## Effective electron mass across crystals of space group Cm: a targeted search

The question is which of 9 crystals of space group Cm reaches an effective electron mass of 0.434 mₑ to within 0.010 mₑ. Candidates are calculated one after another with PBEsol in VASP. The candidates and their band gap, as obtained in earlier calculations, are set out below.

```
candidate     band gap (eV)
Al4BiSb3               0.72
Ga2B3N5                2.85
MgZnCd2S4              1.62
Sc2GaBiO6              2.09
Al2Ga2SbAs2P           0.49
Li4Sn2SO5              2.02
Al2Ga2SbAsP2           0.50
Al2Ga4As5P             0.93
Zn2Cd2Te3S             0.48
```

Among crystals of space group Cm, earlier calculations indicate that a larger band gap usually goes with a larger effective electron mass, and the search is guided accordingly.

1. The search starts with Al4BiSb3, which gives 0.153 mₑ.
2. This is too low, so a crystal with a larger band gap is taken next: MgZnCd2S4, with 1.62 eV. It gives 0.169 mₑ.
3. Below target. Next: Sc2GaBiO6, larger band gap (2.09 eV). Result: 1.151 mₑ.
4. Joining the two latest results by a straight line places the target near a band gap of 1.75 eV. Li4Sn2SO5, with 2.02 eV, is the nearest remaining candidate and yields 0.439 mₑ.

This crystal is therefore the one sought, and no further candidates are examined.